**SiGeO4 (C222_1): finding the share of Ge replaced by C that gives a chosen lattice parameter c**

Which share of Ge replaced by C gives SiGeO4 (C222_1) a lattice parameter c of 7.21 Å, within 0.04 Å? To find out, we ran MACE-MPA-0 calculations in MACE at several settings. The available settings for this search are 0, 25, 50, 75 and 100 %, so the answer has to be taken from these alone.

The initial setting is 50 %, and it gives 6.76 Å. This is too low, and a single run does not show which way to go. A second run at 0 % gives 7.19 Å. This lies within the tolerance, which completes the search.